Using VASP 6.6.1 with HSE06, I determine which of 14 crystals of three elements has a minimum direct gap of 1.38 eV, to within 0.20 eV, by calculating one candidate after another. Known values of the formation energy, from earlier calculations, for each candidate:

```json
[
  {"candidate": "RhSbS (P2_13)", "formation energy (eV/atom)": -0.7954},
  {"candidate": "HfPbN2 (P4/nmm)", "formation energy (eV/atom)": -0.7765},
  {"candidate": "ZrSiO4 (F-43m)", "formation energy (eV/atom)": -3.1946},
  {"candidate": "ScAgO2 (R-3m)", "formation energy (eV/atom)": -2.4329},
  {"candidate": "Ge2Bi2Te5 (Cm)", "formation energy (eV/atom)": -0.1089},
  {"candidate": "Li4IN (R-3m)", "formation energy (eV/atom)": -0.6979},
  {"candidate": "AuIrS2 (R-3m)", "formation energy (eV/atom)": -0.4926},
  {"candidate": "InAgO2 (R-3m)", "formation energy (eV/atom)": -1.1165},
  {"candidate": "AgAsSe2 (R3m)", "formation energy (eV/atom)": -0.0503},
  {"candidate": "Cs2Pb2O3 (R-3m)", "formation energy (eV/atom)": -1.2245},
  {"candidate": "BaSnF6 (R-3m)", "formation energy (eV/atom)": -3.2153},
  {"candidate": "Ba4PbO5 (I4/m)", "formation energy (eV/atom)": -2.2734},
  {"candidate": "TaZn2N3 (Cmc2_1)", "formation energy (eV/atom)": -0.6052},
  {"candidate": "GaCuSe2 (R-3m)", "formation energy (eV/atom)": -0.3825}
]
```

I guide the choice by a trend seen in earlier results for crystals of three elements: those with a higher formation energy mostly have a smaller minimum direct gap. Run 1: Ge2Bi2Te5, with a minimum direct gap of 0.60 eV. The value is below the target. I move to AuIrS2, whose formation energy is lower (-0.4926 eV/atom), and obtain 2.58 eV. The linear estimate points to a formation energy of about -0.2601 eV/atom. I take GaCuSe2, whose formation energy of -0.3825 eV/atom is nearest among the remaining ones, and get 1.48 eV. With this crystal the target is met, and I end the search after three runs.